For NbMoN2 (P-3m1), we search for the strain along [0001] under uniaxial stress at which the Fermi velocity equals 5.842 ×10⁵ m/s within 0.004 ×10⁵ m/s. All runs use PBE in GPAW 26.7.0. The set of possible settings consists of -3, -2, -1 and 0 % and nothing in between.

The first run, at 0 %, gives 5.853 ×10⁵ m/s. The run at the extreme setting returns a value above the target. This leaves settings on one side only, and the next candidate there is -2 %. It yields 5.789 ×10⁵ m/s. Between -2 % and 0 % the value crosses the target, so we pick -1 %. The result is 5.835 ×10⁵ m/s. We find no setting that satisfies the tolerance. The target 5.842 ×10⁵ m/s falls between the results of the adjacent settings -1 % and 0 %. The nearer one is -1 %, at 5.835 ×10⁵ m/s, and a straight line through both results crosses the target at about -0.6 %.

The following table collects the runs in the sequence in which they are carried out.

```
strain (%),mean Fermi velocity (×10⁵ m/s)
0,5.853
-2,5.789
-1,5.835
```